**Finding the strain along [1-100] under uniaxial stress at which WMoTe2S2 (P-6m2) reaches a given volume per atom**

The target is a volume per atom of 21.69 Å³ for WMoTe2S2 (P-6m2), with a tolerance of 0.03 Å³. The setting to be varied is the strain along [1-100] under uniaxial stress. All runs use rVV10 in the unnamed plane-wave code. The choice of setting is limited. A run can be made at -4.5, -3, -1.5 and 0 % only.

A first calculation at -3 % yields 21.86 Å³. So far the result is too high. It is known that stretching a crystal usually gives it more volume. The search therefore moves to -4.5 %. The value there is 21.68 Å³. The target is reached at -4.5 %, with 21.68 Å³. In total, two runs were needed.